This search looks for a crystal with an effective electron mass of 0.07 mₑ, within 0.01 mₑ, among 13 crystals that contain gallium. Each candidate in turn gets a PBEsol+D3(BJ) calculation in GPAW. Before these calculations, we relax all crystal structures with PBE. For each candidate, earlier calculations supply the band gap, shown in the table that follows.

```
candidate,structure,band gap (eV)
GaAl3As4,Pm,1.00
Al2GaIn2As4P,Cm,0.47
AlGa2AsP2,P3m1,1.19
AlGa2InS6,Cm,0.90
Al2Ga2InAs4P,Cm,0.65
AlGa5N6,Cm,2.09
AlGaSbAs,I2_12_12_1,0.54
GaInP2,P-4m2,0.72
Ga2InN3,Imm2,0.58
AlGaIn2O6,P-6m2,1.53
Ga4Ag4TeSeS6,P1,0.57
Ga2AsP,Cm,0.80
Ga5InP6,Cm,1.02
```

For crystals that contain gallium, earlier results indicate that the band gap and the effective electron mass mostly rise together. The search therefore picks candidates by their band gap.

The search begins with Al2GaIn2As4P. Its effective electron mass comes out at 0.04 mₑ. To bring the result up toward the target, we choose a larger band gap: GaInP2 with 0.72 eV, giving 0.06 mₑ. This crystal is the one the search looks for, so the search ends here.